This section describes a search for the biaxial strain in the (11-20) plane that brings the band gap of Si2GeC3 (P6_3mc) to 2.95 eV, with a tolerance of 0.02 eV. All runs use GLLB-SC in GPAW. These calculations were performed on structures that had already been relaxed at the PBE level. Runs are restricted to the settings -2.4, -1.6, -0.8 and 0 %.

The initial setting is -2.4 %, for which the calculation gives 2.78 eV. With the first run made at a limit of the range and its value too low, settings on only one side are left for consideration. -1.6 % is selected next. The result is 2.95 eV. With this result inside the tolerance, the search is complete after two runs.